To find which of 12 crystals of the CsCl type reaches a maximum zone-centre phonon frequency without LO shift of 234.14 cm⁻¹ within 7.00 cm⁻¹, the maximum zone-centre phonon frequency without LO shift is calculated for one candidate after another with LDA in VASP 6.6.1.

The table lists the bulk modulus of every candidate, taken from earlier calculations.

<table>
<tr><th>candidate</th><th>bulk modulus (GPa)</th></tr>
<tr><td>ZnCu</td><td>152</td></tr>
<tr><td>VCr</td><td>256</td></tr>
<tr><td>AlNi</td><td>185</td></tr>
<tr><td>AlRu</td><td>234</td></tr>
<tr><td>ZnAg</td><td>133</td></tr>
<tr><td>InRh</td><td>191</td></tr>
<tr><td>MgAg</td><td>82</td></tr>
<tr><td>ZnAu</td><td>158</td></tr>
<tr><td>CaTl</td><td>43</td></tr>
<tr><td>MgSc</td><td>56</td></tr>
<tr><td>TiRu</td><td>248</td></tr>
<tr><td>FeCo</td><td>248</td></tr>
</table>

Among crystals of the CsCl type, a higher bulk modulus mostly goes with a higher maximum zone-centre phonon frequency without LO shift, according to earlier results. The search uses this.

1. Run 1 is VCr. Its maximum zone-centre phonon frequency without LO shift is 330.91 cm⁻¹.
2. This is too high, so the next candidate has a lower bulk modulus: ZnCu, with 152 GPa. It gives 216.61 cm⁻¹.
3. A linear estimate from the last two results gives a bulk modulus of about 168 GPa. The closest remaining candidate is ZnAu (158 GPa), which yields 149.11 cm⁻¹.
4. Against expectation, ZnAu moved the result away from the target. The bulk modulus is a rough guide only. Since the value is below the target, a candidate with a higher bulk modulus follows: TiRu, at 248 GPa. Result: 233.37 cm⁻¹.

This is the crystal sought, and the search ends.